## A crystal with the chosen band gap among crystals of two elements

I am looking for a crystal among 10 crystals of two elements whose band gap is 0.559 eV, within 0.070 eV. Each candidate is calculated in turn with PBEsol in SIESTA 5.4.2. The crystal structures had been relaxed with rev-vdW-DF2 before these calculations.

The following table gives the known mean atomic mass for every candidate.

| candidate | structure | mean atomic mass (u) |
|---|---|---|
| MoO3 | P2_1/m | 35.99 |
| Sn6O | P-31c | 104.04 |
| FeCl3 | P312 | 40.55 |
| MoSe2 | P6_3/mmc | 84.63 |
| Sn6C | P-31c | 103.47 |
| MoO3 | Pnma | 35.99 |
| BN | P-6m2 | 12.41 |
| SnSe | Pnma | 98.84 |
| FeBr2 | CdI2 type | 71.88 |
| Sn6N | P-31c | 103.75 |

The choice is guided by earlier results for crystals of two elements. In these, crystals with a higher mean atomic mass mostly have a smaller band gap.

1. Starting with Sn6C, the band gap is 0.000 eV.
2. Below target. The next choice is MoSe2, with a lower mean atomic mass of 84.63 u, giving 0.865 eV.
3. The last two results, on a straight line, call for a mean atomic mass near 91.29 u. SnSe comes closest with 98.84 u and gives 0.544 eV.

This is the crystal that was looked for, so the search ends here.